## Screening crystals of three elements for a target net spin moment per atom

Task: among 12 crystals of three elements, find one with a net spin moment per atom of 1.285 μB ± 0.060 μB. Each candidate is calculated separately with PBEsol in Quantum ESPRESSO 7.5.

The candidates and their mean nearest-neighbour distances, as obtained in earlier calculations:

| candidate | structure | mean nearest-neighbour distance (Å) |
|---|---|---|
| Fe2CoPt | Pmmm | 2.4979 |
| CoNiB | Fmmm | 2.0976 |
| Mn2NiO3 | P-3m1 | 2.1166 |
| Cd3Cu4O7 | Imm2 | 2.0050 |
| CuCrO2 | R-3m | 1.8686 |
| MnCdSe2 | R3m | 2.5355 |
| NaVO2 | R-3m | 2.1071 |
| MnNi2Si | Heusler | 2.4331 |
| YFeS3 | cubic perovskite | 2.4135 |
| Co2PdPt | C2/m | 2.6038 |
| Ni2CuRu | R3m | 2.4756 |
| MnHgSe2 | P3m1 | 2.5405 |

In earlier results for crystals of three elements, mean nearest-neighbour distances and net spin moments per atom mostly rise together: a larger mean nearest-neighbour distance, a larger net spin moment per atom. The selection follows this trend.

Starting with CoNiB, the net spin moment per atom comes out at 0.213 μB. The result is below the target. We move to a larger mean nearest-neighbour distance and take MnHgSe2 (2.5405 Å), which gives 1.247 μB. That is the crystal sought. Search complete after two runs.